This page follows a search among 10 films with (100) faces that contain phosphorus for an electron affinity of 3.8 eV, within 0.1 eV. Each candidate gets its own r2SCAN calculation in VASP. A relaxation with PBE provides the crystal structures for these calculations. The table below lists the band gap of each candidate from earlier calculations.

| candidate | crystal structure | film | band gap (eV) |
|---|---|---|---|
| Al5As4P(100) | Imm2 | 8.0 Å | 1.58 |
| Ga5As2P3(100) | I-4m2 | 5.9 Å | 0.58 |
| Al4GaP5(100) | I-4m2 | 7.8 Å | 1.70 |
| AuPS4(100) | I-4 | 6.6 Å | 1.26 |
| AlIn2AsP2(100) | Imm2 | 8.3 Å | 1.78 |
| Al4Ga2As3P3(100) | – | 8 Å, P at the surface | 1.53 |
| Al3Sb2P(100) | I-4m2 | 10.6 Å | 0.65 |
| In5As4P(100) | I-4m2 | 4.3 Å | 1.75 |
| BaFe2P2O8(100) | P-1 | 4.0 Å | 1.19 |
| Ga5Sb2As2P(100) | Imm2 | 6.3 Å | 0.54 |

Among films with (100) faces that contain phosphorus, a larger band gap mostly goes with a smaller electron affinity, according to earlier results. This guides which candidate we try.

We begin with Al4Ga2As3P3(100) and obtain an electron affinity of 4.1 eV.

Too high, so we pick AlIn2AsP2(100), with a larger band gap of 1.78 eV, and get 3.8 eV.

So this crystal is the one we look for, found after two runs.